This search looks for the pressure that gives PbTiO3 (P4mm) a density of 8.21 g/cm³, within 0.06 g/cm³. All runs use PET-MAD-S 1.6 in UPET. The available settings are 0, 4, 8 and 16 GPa. No others can be run.

Starting point: 8 GPa. Result: 8.49 g/cm³.

The result is too high. From physics, pressure raises the density. That points to 0 GPa as the next setting. 0 GPa gives 7.69 g/cm³.

The last two points on a straight line give about 5.2 GPa for the target. The run goes to 4 GPa, the nearest option, and gives 8.23 g/cm³.

The target was 8.21 g/cm³. This result is within the tolerance. No further runs are needed.